Goal: among 12 crystals that contain calcium, one with a Debye temperature of 184 K, within 10 K. I run PET-OMat-S in UPET 0.3.1 on the candidates one after the other.

The mean nearest-neighbour distance for every candidate is known from previous runs. Here they are:

| candidate | mean nearest-neighbour distance (Å) |
|---|---|
| Sr4Ca4GeSn3 (Pm) | 3.2456 |
| Ca3SiGe5 (R3) | 2.6851 |
| Ca6SnBiN2 (Fm-3m) | 2.6572 |
| Ca2NiMoO6 (Fm-3m) | 2.0883 |
| Ca6BiSbN2 (Fm-3m) | 2.6508 |
| BaCaMn2O6 (P4/mmm) | 2.1074 |
| CaIr2O6 (P-31m) | 2.0275 |
| CaCuBi (Pnma) | 2.8843 |
| CaMgHN (C2) | 2.1972 |
| CaMnCoP2 (I-4m2) | 2.3837 |
| CaGe2 (I4/mmm) | 2.8796 |
| Ca2NbAlS6 (R3) | 2.4608 |

For crystals that contain calcium, earlier results suggest that when the mean nearest-neighbour distance is larger, the Debye temperature is mostly lower. That guides my next pick. The first candidate is Ca2NiMoO6, and its Debye temperature comes out as 548 K. That is too high, so next is a crystal with a larger mean nearest-neighbour distance: CaGe2, at 2.8796 Å. It gives 186 K. Good enough: this crystal meets the target, and it took two runs.